We ask at which pressure the lattice parameter a of ZrTiGe2O6 (P4/mmm) reaches 3.9309 Å, within 0.0030 Å, and answer with LDA calculations in CP2K. Runs are available at 0, 2, 4, 6 and 8 GPa and at no other setting.

We start at 8 GPa and obtain 3.9076 Å. The value so far is too low. Since pressure usually shortens the lattice parameters, the search moves to 4 GPa, which gives 3.9320 Å. The value is close enough to the target, so the search concludes after two runs.